The search covers 9 crystals that contain carbon, and ends when a candidate with a density of 12.1 g/cm³, within 0.2 g/cm³, is found. Each LDA calculation is done in SIESTA. The mean atomic mass of each candidate is already known and is listed below.

\begin{tabular}{lrr}
\hline
candidate & structure & mean atomic mass (u) \\
\hline
Si3Ge2C3 & Fmm2 & 33 \\
Zr2CN & Pmmn & 52 \\
W2MoSiC2 & Amm2 & 86 \\
NbGeSnC & R3m & 74 \\
Nb4SiCN2 & C2/m & 55 \\
HfSiC2 & R3m & 58 \\
TaWC2 & P4/mmm & 97 \\
SnC & zinc blende & 65 \\
Hf3TiC4 & Cmmm & 79 \\
\hline
\end{tabular}

The choice is guided by earlier results for crystals that contain carbon: in these, the density is mostly higher where the mean atomic mass is higher.

The first calculation, for SnC, gives a density of 6.8 g/cm³.

This is too low, so a crystal with a higher mean atomic mass is tried next: TaWC2, whose mean atomic mass is 97 u. It gives 15.5 g/cm³.

A linear estimate from the last two results points to a mean atomic mass of roughly 84 u. The closest remaining candidate is W2MoSiC2, at 86 u, which gives 12.1 g/cm³.

That matches the target of 12.1 g/cm³, and the search stops after three runs.